At which pressure does the lattice parameter c of HfSn3O6 (P4/mmm) reach 8.100 Å, within 0.004 Å? Calculations with revTPSS in VASP can answer this. Runs were possible at a fixed set of settings only. These were 0, 2, 4 and 6 GPa.

At 6 GPa, the calculation gives 8.048 Å. It is known that pressure usually shortens the lattice parameters. With the value too low, the search turns to 2 GPa. The result there is 8.103 Å. The value is within the tolerance. No further runs are needed.